The task: find, among 14 crystals that contain bismuth, one with an effective electron mass of 0.65 mₑ, to within 0.03 mₑ. Each candidate is calculated separately with r2SCAN+D3(BJ) in VASP. Each candidate's band gap has been calculated before. The values are listed below.

| candidate | structure | band gap (eV) |
|---|---|---|
| BiSbTe2Se | Pm | 0.39 |
| Bi2Sb4Te9 | Cm | 0.42 |
| Bi3SbTe4Se2 | Pm | 0.44 |
| BiSbTe3 | P2/m | 0.47 |
| BiTeF | P6_3mc | 1.28 |
| BiTeI | P3m1 | 1.50 |
| Ge3Bi2O9 | P6_3/m | 3.60 |
| Bi4P2Se3 | P-3m1 | 0.51 |
| InBi2SbTe6 | Cm | 0.48 |
| Zn3Bi2S2Cl8 | C2/m | 3.04 |
| BiIO | Pnma | 2.40 |
| BiSbTe2Se | R3m | 0.35 |
| LaAl2BiO6 | P4_2/mcm | 3.41 |
| BiBr3 | C2/m | 3.08 |

For crystals that contain bismuth, a larger band gap mostly means a larger effective electron mass. We use this to choose the next candidate.

First candidate: BiSbTe3. Result: 0.12 mₑ. This is too low. So the next crystal should have a larger band gap. We take BiBr3, with band gap 3.08 eV. It gives 0.67 mₑ. This is the crystal we wanted. It took two runs.